Among 12 crystals of space group I-42m, the search is for a crystal with an effective electron mass of 0.305 mₑ, allowing 0.020 mₑ. Each candidate's effective electron mass is computed in turn with PBEsol in VASP. Previous calculations have established the minimum direct gap of all the candidates, which are summarised in the table below.

\begin{tabular}{lr}
\hline
candidate & minimum direct gap (eV) \\
\hline
MgGa2Se4 & 1.129 \\
ZnIn2Se4 & 0.798 \\
Al3GaSb4 & 0.935 \\
ScHf2AgO6 & 2.083 \\
Ga4SbAs2P & 0.464 \\
NaInCd2Se4 & 0.897 \\
Zn2AlAgSe4 & 1.051 \\
KYSn2O6 & 1.681 \\
KAg2PS4 & 1.701 \\
Cu2HgI4 & 0.596 \\
KLi2AsO4 & 4.304 \\
ScGaAg2S4 & 1.332 \\
\hline
\end{tabular}

Previous results for crystals of space group I-42m reveal that the minimum direct gap and the effective electron mass tend to rise together, those with a larger minimum direct gap mostly having a larger effective electron mass. This helps to narrow the search.

Calculated first, Al3GaSb4 has an effective electron mass of 0.141 mₑ.

With the value below the target, KYSn2O6 is chosen for its larger minimum direct gap of 1.681 eV. Its result is 0.314 mₑ.

The result identifies this crystal as the one sought, which concludes the search.